# Searching crystals of space group Pm-3m for a target bulk modulus

Goal: a bulk modulus of 90 GPa, within 7 GPa, among 10 crystals of space group Pm-3m. Candidates are calculated singly with PBEsol in GPAW. Previous calculations supply the volume per atom for all candidates. They are collected in the following table.

```
candidate  volume per atom (Å³)
CaB6                       10.1
Fe3GeC                     10.2
Ga3AlAs4                   18.6
HfRh3B                     13.6
Te3Se5                     25.0
Sn3PbS4                    24.0
Ba4Se3O                    32.7
GaAl3As4                   18.3
SnPb3O                     24.9
Cd3SnS4                    20.4
```

Earlier results hold a useful trend for crystals of space group Pm-3m. Their bulk moduli mostly fall as their volumes per atom rise, so a larger volume per atom points to a lower bulk modulus, and this guides the choice.

First comes Cd3SnS4, whose bulk modulus is 79 GPa. Below the target: the next choice is Ga3AlAs4, with a smaller volume per atom of 18.6 Å³, giving 87 GPa. Its value matches the target of 90 GPa within the tolerance, so this is the crystal we were looking for.